## Finding the strain along [100] under uniaxial stress at which Mg2ZnCdSe4 (Pm) reaches a target band gap

The question is at which strain along [100] under uniaxial stress the band gap of Mg2ZnCdSe4 (Pm) reaches 3.023 eV, within 0.010 eV. We answer it with PBE0@PBE calculations in GPAW. The crystal structures were relaxed beforehand with PBE, a different method from the one used here. Only -2, -1, 0, +1 and +2 % are possible settings for a run here.

We start at 0 % and get 3.124 eV. This is above the target, and one run is not enough to know which way to move. At +2 % the result is 3.019 eV. This is close enough to 3.023 eV, within the tolerance. The search ends after two runs.